At which biaxial strain in the (001) plane does the density of states near the Fermi level of Mg2ScTa (Pmm2) come to 0.959 states/eV per atom, within 0.005 states/eV per atom? This was determined from vdW-DF2 calculations performed in SIESTA. All calculations were carried out on structures relaxed beforehand with PBEsol. Runs are available at -2, -1, 0, +1 and +2 % and at no other settings.

The first calculation, at 0 %, gave 0.924 states/eV per atom.

With the value too low and only one run available, the direction was uncertain, so a second calculation was carried out at −1 %. It gave 0.959 states/eV per atom.

The result is within the tolerance, and no further runs were needed. In total the search took two runs.